**Memo: density requirement and candidate selection among crystals of three elements**

Question: which of 10 crystals of three elements has a density of 4.8 g/cm³, within 0.2 g/cm³? The density is calculated for one candidate at a time with PBE in VASP. Listed below is the mean atomic mass of each candidate, known in advance.

```
candidate  structure  mean atomic mass (u)
ZrTi2B3       P6/mmm                    37
BaMg2B2         Fmmm                    42
Ru2SiGe3    P6_3/mmc                    75
MgGa2S5       P6/mmm                    41
B3N2Cl         P-4m2                    16
RbReB2          P4mm                    73
BBiO            Pmmn                    79
La3ScAs4       Pm-3m                    95
ScAl3N4         P3m1                    23
MgHf2O          P4mm                    99
```

For crystals of three elements, earlier results link a higher mean atomic mass to a higher density in most cases. The choice of candidates follows that trend. Starting with ZrTi2B3 gives a density of 4.0 g/cm³. That is too low, so a crystal with a higher mean atomic mass is next: BaMg2B2, with a mean atomic mass of 42 u. It gives 3.7 g/cm³. BaMg2B2 goes against the rule of thumb, showing that mean atomic mass does not fully determine the result. Further candidates follow. With the result too low, the search moves to RbReB2, whose mean atomic mass is 73 u, a higher value. It yields 4.8 g/cm³. Since this crystal fits, the search stops after three runs.